**Ti2Ag (I4/mmm): finding the right thickness of a film with (110) faces for a target mean nearest-neighbour distance**

We want the mean nearest-neighbour distance of Ti2Ag (I4/mmm) at 2.743 Å, within 0.004 Å, and need the thickness of a film with (110) faces that gets us there. Method: LDA, program: the unnamed code. The available settings are limited to 4, 8.1, 12.1 and 16.1 Å, and the answer must be sought among these.

The first run, at 8.1 Å, gives 2.712 Å. That is too low, and one run doesn't show which way to go, so we tried 16.1 Å next. It gives 2.742 Å. That is within the tolerance, so the search stops here after two runs.